Setting the volume per atom of Ba2TiSnO6 (P4/mmm) by varying the strain along [001] under uniaxial stress

We search for the strain along [001] under uniaxial stress that sets the volume per atom of Ba2TiSnO6 (P4/mmm) to 13.695 Å³ within 0.010 Å³. Each run uses PBE in the unnamed code. Calculations are available only at -1.2, 0, +1.2 and +2.4 %.

The first run, at 0 %, gives 13.776 Å³.

The result to date is too high. The next step follows from the fact that stretching a crystal usually gives it more volume. Setting -1.2 % gives 13.697 Å³.

With this result inside the tolerance, the search stops.